Task: among 15 crystals that contain titanium, find one with a formation energy of -1.990 eV/atom, within 0.100 eV/atom. Each candidate is calculated in turn with PBEsol in GPAW 26.7.0.

The mean nearest-neighbour distance of every candidate is known from earlier calculations. Here they are.

| candidate | mean nearest-neighbour distance (Å) |
|---|---|
| ScTiO3 (cubic perovskite) | 2.0589 |
| TiIr2W (P4/mmm) | 2.7262 |
| HfTiMo2 (P2/m) | 2.6890 |
| TiMoS5 (Pmn2_1) | 2.2188 |
| TiNiGe (half-Heusler) | 2.4226 |
| TiNi (P4/nmm) | 2.4751 |
| ZrTiGe2O6 (R3m) | 1.9446 |
| Ti2CN (P3m1) | 2.1185 |
| Ti3Ag5 (P4/mmm) | 2.7884 |
| TiB (Pnma) | 2.0697 |
| TiHgO3 (Imma) | 2.0153 |
| TiVAl2 (P4/mmm) | 2.7149 |
| TiPtGe (half-Heusler) | 2.5637 |
| Ti2AlC (P6_3/mmc) | 2.2864 |
| TiCdSO2 (P4/mmm) | 2.1721 |

For crystals that contain titanium, those with a larger mean nearest-neighbour distance mostly have a higher formation energy. This guides the choice.

The first candidate is HfTiMo2. Its formation energy comes out as 0.013 eV/atom. The result is above the target. We pick a crystal with a smaller mean nearest-neighbour distance. This is TiHgO3, at 2.0153 Å. It gives -1.947 eV/atom. This crystal fits. The search stops here.